Which of 13 crystals that contain lanthanum has a mean nearest-neighbour distance of 3.15 Å, within 0.03 Å, is determined by calculating the mean nearest-neighbour distance for one candidate at a time with PET-OMat-S in UPET. The table below lists the known mean atomic mass of each candidate.

```
candidate     structure  mean atomic mass (u)
LaFe2Si2         I4/mmm                    61
Li2La2Si2Pb      Cmc2_1                    79
LaP           rock salt                    85
LaAl2Co            Cmmm                    63
LaCoGe2            Cmcm                    86
LaCuPt4            Cmmm                   164
LaNdCrGa6         F-43m                    84
La2Ni4SiGe3        Amm2                    76
LaGa2BiO6        P4/mmm                    58
La4ZnHgSe8          I-4                   104
LaIn3        Cu3Au type                   121
La3Mg3GaTl2         P-6                   108
LaCo2Ge2         I4/mmm                    80
```

Among crystals that contain lanthanum, a higher mean atomic mass has mostly gone with a larger mean nearest-neighbour distance in earlier results. The choice of candidate is guided by this.

A value of 2.52 Å is calculated for the first candidate, La2Ni4SiGe3. A higher mean atomic mass is sought because the last value is too low. The candidate LaIn3 (121 u) is taken and gives 3.39 Å. A straight line through the last two results puts the target at a mean atomic mass of about 109 u. Of the remaining candidates, La3Mg3GaTl2 comes nearest (108 u) and gives 3.08 Å. The search is closed without a match. A mean atomic mass between 108 u and 121 u is called for by the results and the search rule, but none of the untried candidates lies in that interval. The nearest value was found for La3Mg3GaTl2 (3.08 Å).